Search over pressure for the mean nearest-neighbour distance of Zr2Pb3O7 (I4/mmm)

Goal: find the pressure at which the mean nearest-neighbour distance of Zr2Pb3O7 (I4/mmm) reaches 2.1588 Å, within 0.0050 Å. Calculated with r2SCAN in the unnamed plane-wave code. We can compute at 0, 3, 6 and 12 GPa and at no other settings.

Started at 0 GPa. Result: 2.1969 Å. Value too high at this point. Pressure usually brings the atoms closer together, so we try 3 GPa next. The run gives 2.1832 Å. From a straight line through the last two results: about 8.3 GPa. Nearest setting, 6 GPa, gives 2.1706 Å. Good direction. Not enough. Tried 12 GPa: 2.1480 Å. 6 GPa and 12 GPa are neighbours, and the target of 2.1588 Å falls between their results. Neither is close enough. The search ends without a match. Best is 12 GPa, at 2.1480 Å. Linear interpolation gives about 9.1 GPa for the target.